### Setting the lattice parameter a of Si5Ge3Sn2 (Cm) by adjusting the share of Ge replaced by C

The aim is to find the share of Ge replaced by C giving Si5Ge3Sn2 (Cm) a lattice parameter a of 12.46 Å, accurate to 0.07 Å. Each run is a PBEsol calculation in VASP. The set of possible runs is fixed: 0, 33.3, 66.7 and 100 %.

At 66.7 %, the first value obtained is 12.32 Å. The value is too low, but one run alone does not tell us which way to move. A second run at 0 % gives 13.39 Å.

Since the results at 0 % and 66.7 % bracket the target, we try 33.3 %, which lies between them, and get 12.69 Å. Since 33.3 % and 66.7 % are next to each other among the settings and the target of 12.46 Å lies between their results, there is nothing further to try. Neither is within the tolerance. The nearer result is 12.32 Å, for 66.7 %, and a straight line between the two reaches the target at about 54 %.

The table below lists every run described above, in the order they were carried out.

| share replaced (%) | a (Å) |
|---|---|
| 66.7 | 12.32 |
| 0 | 13.39 |
| 33.3 | 12.69 |